A target pressure of -4.6 GPa for Cu (diamond), within 0.7 GPa, is approached by varying the volume per atom, with each run computed using LDA in VASP 6.6.1. The search was confined to the discrete settings 15.698, 17.049, 17.063, 18.428 and 19.111 Å³.

An initial run at 17.049 Å³ yields 0.3 GPa.

17.063 Å³ was tried next, because the value so far was too high and a smaller volume means a higher pressure. It gave 0.2 GPa.

The previous step brought the value closer to the target without reaching it. Continuing to 18.428 Å³ gives -4.8 GPa.

This result is within the tolerance, so the search was concluded.

A complete list of the runs, in order of execution, is provided in the following table.

| volume per atom (Å³) | pressure (GPa) |
|---|---|
| 17.049 | 0.3 |
| 17.063 | 0.2 |
| 18.428 | -4.8 |